The question is which of 16 crystals of space group C222_1 has a band gap of 0.777 eV, within 0.100 eV. To answer it, the band gap is calculated with r2SCAN in the unnamed code, one candidate after the other.

The table lists the mean nearest-neighbour distance of each candidate, taken from earlier calculations.

```
candidate   mean nearest-neighbour distance (Å)
NaLiAl2Se4                                 2.45
AlGa2AsP2                                  2.38
AlB2Sb3                                    2.36
SiGe2                                      2.43
AlGaInP3                                   2.40
AlGa2Sb2As                                 2.54
SnSe2                                      2.54
SiSe2                                      2.28
AlIn2Sb3                                   2.73
NaLiGa2Se4                                 2.47
AlGaInSb2P                                 2.57
TiO2                                       1.81
Ga2CuPSeS                                  2.33
BaSrSi4                                    2.71
SiGeO4                                     1.64
NaLiIn2Se4                                 2.60
```

The choice here is guided by earlier results for crystals of space group C222_1: a larger mean nearest-neighbour distance mostly comes with a smaller band gap.

1. For AlGaInSb2P, the first candidate, the calculated band gap is 0.560 eV.
2. The value falls short of the target, so the next choice is AlGa2Sb2As, whose mean nearest-neighbour distance is smaller at 2.54 Å. Its result is 0.788 eV.

This is the crystal that was sought, and no further candidates need to be checked.